### Tuning the volume per atom of Hf3CN2 (P2_1/m) by share of Hf replaced by Zr

At which share of Hf replaced by Zr does the volume per atom of Hf3CN2 (P2_1/m) come to 12.21 Å³, within 0.02 Å³? We answer this with PET-OMat-S calculations in UPET. Runs are available at 0, 33.3, 50, 83.3 and 100 % and at no other setting.

Our first run uses 100 % and returns 12.46 Å³. With the first run at an end setting already too high, the search continues in the one direction left open. It tries 50 % and obtains 12.21 Å³. This falls inside the tolerance, and no further run is needed.